# Search over strain along [010] under uniaxial stress for a target effective electron mass of TiSeS (I2_12_12_1)

Runs with PBEsol in VASP were carried out on TiSeS (I2_12_12_1) to find the strain along [010] under uniaxial stress that gives an effective electron mass of 1.320 mₑ, within 0.004 mₑ. The runs are limited to -1, 0, +1 and +2 %, and no other settings can be calculated.

A first run was made at +1 %, giving 1.347 mₑ. This value is too high, and from a single run the direction of the correction cannot be told, so a second run was made at +2 %. It gave 1.370 mₑ. The linear estimate based on the last two runs is about −0.2 %. Since 0 % is the nearest available setting, it was chosen, giving 1.319 mₑ. This agrees with the target of 1.320 mₑ within the tolerance. The search is therefore completed, after three runs.